**Target strain normal to the plane for NiIrGe2 (Pmn2_1): search over biaxial strain in the (001) plane**

For NiIrGe2 (Pmn2_1), we look for the biaxial strain in the (001) plane at which the strain normal to the plane equals -1.1 % to within 0.2 %. Each run uses PBEsol in GPAW 26.7.0. Runs are possible only at -2, -1, +1 and +2 %, so the answer is limited to these settings.

The search begins at -2 %, which gives 2.5 %.

Setting -1 % is tried next and gives 1.2 %. The choice follows from the last result being too high, since a crystal that is stretched in a plane usually gets thinner across it.

The straight line through the last two results meets the target at roughly +0.8 %. Running at the nearest setting, +1 %, gives -1.2 %.

This is within the tolerance, so the search stops here.